**Selection of a crystal by band gap from crystals of four elements**

Among 10 crystals of four elements, a crystal with a band gap of 1.60 eV, within 0.10 eV, was sought. Candidates were calculated one after another with LDA in Quantum ESPRESSO. Structural relaxation had been carried out earlier with a different method, PBEsol.

The mean atomic mass was already known for every candidate, as listed below.

| candidate | structure | mean atomic mass (u) |
|---|---|---|
| Zr4HfWN6 | Pm | 67.6 |
| Al2GaInO6 | R3 | 33.5 |
| Li2NbSbO6 | R-3 | 32.5 |
| K2NaGaCl6 | Fm-3m | 38.4 |
| Ca6AsP2I3 | C2/m | 63.2 |
| Ni2Pd3PtSi3 | Amm2 | 79.6 |
| Zr3Si2GeN8 | Pm | 36.8 |
| NbCr2AlSe6 | R3 | 69.8 |
| Cu2AuAsS4 | P-42m | 65.9 |
| MgCdSn2O6 | R3 | 47.0 |

In earlier results for crystals of four elements, those with a higher mean atomic mass had mostly shown a smaller band gap. The candidates were selected on this basis.

First, NbCr2AlSe6 was calculated, giving 0.00 eV.

This was too low, so a crystal with a lower mean atomic mass came next: MgCdSn2O6, with 47.0 u. It gave 1.67 eV.

This was the crystal that had been looked for, and the search ended.